Which pressure gives Si (diamond) a lattice parameter a of 5.4385 Å? We accept results within 0.0050 Å. The calculations use VASP 6.6.1 with PBE. Only a fixed set of settings can be used. These are 0, 1.5, 3, 4.5 and 6 GPa.

We start at 3 GPa. The result is 5.4110 Å.

The last run gives a value that is too low. The next setting follows from the fact that pressure usually shortens the lattice parameters. It is 1.5 GPa, and it gives 5.4386 Å.

The value matches 5.4385 Å within the tolerance, and no further run is needed.

Between the runs, the exact value 5.4385 Å lies at about 1.51 GPa.